**Finding the share of Sn replaced by Ge that gives Sn4Se3S5 (single layer) a chosen lattice parameter a**

Problem: find the share of Sn replaced by Ge for which the calculated lattice parameter a of Sn4Se3S5 (single layer) lies within 0.0100 Å of 3.6689 Å. Method: PET-OMat-S+D3(BJ), in UPET. Only the following settings are available for runs: 0, 25, 50, 75 and 100 %.

Starting at 0 %, we find 3.7236 Å. The result at the extreme setting exceeds the target, which leaves settings on a single side. Of these, 25 % is the next to run, and it returns 3.6660 Å. The value falls within the tolerance, so no further runs are needed. In all, the search took two runs. If we interpolate between the runs, we find that 3.6689 Å itself would be reached near 23.7 %.